Here is a search problem. Which of these 13 crystals of the NiAs type has a maximum zone-centre phonon frequency without LO shift of 182.2 cm⁻¹ to within 20.0 cm⁻¹? We answer it with Quantum ESPRESSO at the PBEsol level, one candidate after another. For every candidate the mean atomic mass is already known. Here it is:

```json
[
  {"candidate": "AuHg", "mean atomic mass (u)": 198.78},
  {"candidate": "HfN", "mean atomic mass (u)": 96.25},
  {"candidate": "ZnSe", "mean atomic mass (u)": 72.18},
  {"candidate": "ZrN", "mean atomic mass (u)": 52.62},
  {"candidate": "NiAs", "mean atomic mass (u)": 66.81},
  {"candidate": "CoAs", "mean atomic mass (u)": 66.93},
  {"candidate": "AlAg", "mean atomic mass (u)": 67.43},
  {"candidate": "CoSb", "mean atomic mass (u)": 90.35},
  {"candidate": "CoRh", "mean atomic mass (u)": 80.92},
  {"candidate": "PdS", "mean atomic mass (u)": 69.24},
  {"candidate": "CoBi", "mean atomic mass (u)": 133.96},
  {"candidate": "TiS", "mean atomic mass (u)": 39.96},
  {"candidate": "NiB", "mean atomic mass (u)": 34.75}
]
```

Among crystals of the NiAs type, a higher mean atomic mass has mostly gone with a lower maximum zone-centre phonon frequency without LO shift in earlier results, which tells us where to look.

1. Our first calculation is for AlAg, and it gives a maximum zone-centre phonon frequency without LO shift of 280.2 cm⁻¹.
2. That's above the target. Next is CoRh, whose mean atomic mass is higher at 80.92 u, and it gives 274.9 cm⁻¹.
3. Since the result exceeds the target, the next candidate has a higher mean atomic mass. This is CoSb (90.35 u), which gives 276.6 cm⁻¹.
4. The value for CoSb went the wrong way. This shows that the mean atomic mass is only a rough guide. Since the result exceeds the target, the next candidate has a higher mean atomic mass. This is CoBi (133.96 u), which gives 223.5 cm⁻¹.
5. Too high a result points to a higher mean atomic mass, and AuHg, at 198.78 u, is calculated next, yielding 170.2 cm⁻¹.

The result is close enough, so the search can stop here with this crystal.